## Matching a target maximum gap near the Fermi level within gallium-doped crystals that contain oxygen

We are looking for a crystal among 14 gallium-doped crystals that contain oxygen with a maximum gap near the Fermi level of 3.2 eV, give or take 0.1 eV. Each candidate is calculated in turn with r2SCAN in VASP.

Here is the change in volume per atom of each candidate, taken from earlier calculations.

```
candidate   crystal structure                      defect  change in volume (%)
BaAl2Sb2O7                R32  Ga-doped, cell of 48 atoms                   0.6
MgZnCdO3               P2_1/m  Ga-doped, cell of 24 atoms                  -0.4
Mg2SiSnO6                  R3  Ga-doped, cell of 40 atoms                  -1.2
Al2O3                     R3m  Ga-doped, cell of 35 atoms                   1.2
GeSnO4                P-42_1m  Ga-doped, cell of 24 atoms                  -1.9
SiGe3O8                  Pmmm  Ga-doped, cell of 48 atoms                   0.6
SiCO4                    P2_1  Ga-doped, cell of 24 atoms                  15.1
AlAgSiO4                  I-4  Ga-doped, cell of 35 atoms                   0.1
Mg2SiGeO6                  R3  Ga-doped, cell of 40 atoms                   2.1
HfSnO4                   Cmmm  Ga-doped, cell of 24 atoms                  -1.7
SiGeO4                   Cmmm  Ga-doped, cell of 24 atoms                   1.2
BaSi6N8O                 Imm2  Ga-doped, cell of 32 atoms                   2.1
ZnSnO3                    R-3  Ga-doped, cell of 40 atoms                   0.4
Ba2ZnGe2O7            P-42_1m  Ga-doped, cell of 24 atoms                   0.5
```

In earlier results for gallium-doped crystals that contain oxygen, the crystals with a larger maximum gap near the Fermi level were mostly the ones with a larger change in volume per atom, so we use the change in volume per atom to guide the search. First up is Ga-doped BaAl2Sb2O7, with a maximum gap near the Fermi level of 3.7 eV. That is too high. The next candidate, Ga-doped Mg2SiSnO6, has a smaller change in volume per atom (-1.2 %) and gives 4.5 eV. The result for Ga-doped Mg2SiSnO6 went the wrong way, so the change in volume per atom alone does not decide it. We continue with the search. To bring the value down, we choose a crystal with a smaller change in volume per atom, namely Ga-doped GeSnO4 (-1.9 %). The result is 2.1 eV. That is too low. The next candidate, Ga-doped HfSnO4, has a larger change in volume per atom (-1.7 %) and gives 3.2 eV. So this crystal matches within the tolerance, and the search stops here.